Among 9 crystals that contain yttrium, we look for one with a longitudinal speed of sound of 6.30 km/s ± 0.20 km/s. Candidates are calculated one by one with LDA in the unnamed plane-wave code.

Known volumes per atom of the candidates, from earlier calculations:

| candidate | structure | volume per atom (Å³) |
|---|---|---|
| YScO3 | R-3 | 12.47 |
| Y2Te2Se | P-6m2 | 33.65 |
| Y2Te2S | P-6m2 | 31.96 |
| YSc2In2N5 | Imm2 | 12.06 |
| YScAl2O6 | R3 | 10.23 |
| YNbSiGeO8 | I-4m2 | 11.14 |
| YScV2O8 | I-4 | 10.61 |
| Y2ScInN4 | R-3m | 12.74 |
| YNbSiGeS8 | I-4m2 | 20.97 |

For crystals that contain yttrium, a larger volume per atom has mostly gone with a lower longitudinal speed of sound in earlier results, and the choice follows this. The search starts with YScAl2O6, which gives 8.39 km/s. The value exceeds the target, so the choice moves to a larger volume per atom. YNbSiGeS8 (20.97 Å³) gives 6.19 km/s. With this result the target 6.30 km/s is met, and this crystal is the answer.